The pressure at which ZrHf4N5 (R-3m) reaches the wanted density

You wanted to know what pressure brings the density of ZrHf4N5 (R-3m) to 12.85 g/cm³, give or take 0.02 g/cm³. I ran PBEsol calculations in VASP 6.6.1 to find out. I should mention that I'm limited to 0, 3, 6 and 9 GPa, and runs at any other setting aren't possible.

To begin with I did a run at 0 GPa and got 12.73 g/cm³. Because pressure raises the density, a value that is too low tells you which side of the range to search. I therefore went to 3 GPa and got 12.86 g/cm³. That falls within the tolerance, so no further runs were needed. Interpolating between the runs, exactly 12.85 g/cm³ would be reached at about 2.77 GPa.